At what thickness of a film with (11-20) faces does the electron affinity of GaCuO2 (R-3m) reach 3.82 eV, to within 0.01 eV? We answer this with calculations using r2SCAN in the unnamed code. It should be borne in mind that the computations are limited to 4.5, 5.9, 7.4 and 8.9 Å.

A first calculation at 7.4 Å yields 3.77 eV.

The value is below the target. One run alone does not show the direction to move in, so we try 4.5 Å next and obtain 3.86 eV.

With the target bracketed by 4.5 Å and 7.4 Å, the next trial is at 5.9 Å, which returns 3.82 eV.

This lies within the tolerance, so we are finished after three runs.

All of the calculations discussed so far are summarised below, in the order in which they were made.

```
thickness (Å)  electron affinity (eV)
7.4                              3.77
4.5                              3.86
5.9                              3.82
```